The target is a lattice parameter c of 8.530 Å for Ba2ZrHfO6 (P4/mmm), within 0.007 Å, and the setting to be found is the share of O replaced by F. All runs use r2SCAN in the unnamed code. Runs are possible at 0, 4.17, 8.33 and 16.67 % and at no other setting.

At 0 %, the first calculation gives 8.383 Å.

The starting setting sat at the edge of what is available, and the value it produced is too low. That leaves only settings on one side. Running 4.17 % next gives 8.430 Å.

A linear estimate from the last two runs puts the target at about 13.0 %. We run the nearest available setting, 16.67 %, and get 8.526 Å.

This is within the tolerance, so the search ends here after three runs.

The table below lists every run described above, in the order in which they were carried out.

| share replaced (%) | c (Å) |
|---|---|
| 0 | 8.383 |
| 4.17 | 8.430 |
| 16.67 | 8.526 |